**Tuning the mean nearest-neighbour distance of InCuSeS (P1) by share of Se replaced by Te**

This memo reports a search for the share of Se replaced by Te at which InCuSeS (P1) has a mean nearest-neighbour distance of 2.3681 Å, to within 0.0020 Å. All runs use PBEsol in the unnamed code. Runs are available only at 0, 25, 50, 75 and 100 %.

Run 1 was made at 100 % and gave 2.4030 Å.

Run one was made at the end of the range and returned too high a value. That leaves settings on one side only. 75 % comes next and gives 2.3894 Å.

The next setting comes from a straight line through the last two runs, which hits the target at roughly 36 %. Nearest available is 25 %, with 2.3694 Å.

The result meets the target (2.3681 Å) within tolerance. Search complete.